The minimum optical phonon frequency of MgB2 (P6/mmm) as a function of pressure

To determine the pressure that gives MgB2 (P6/mmm) a minimum optical phonon frequency of 361.5 cm⁻¹ (within 4.0 cm⁻¹), I performed calculations with r2SCAN in the unnamed plane-wave code. Calculations are available only at the following settings: 0, 5, 10 and 20 GPa.

The first run, at 0 GPa, gives 340.7 cm⁻¹.

I began at one end of the range of settings, and the result there was too low. All remaining candidates lie on the opposite side, so the second run uses 5 GPa. It gives 360.2 cm⁻¹. With this result inside the tolerance, no further runs are needed. The search took two runs.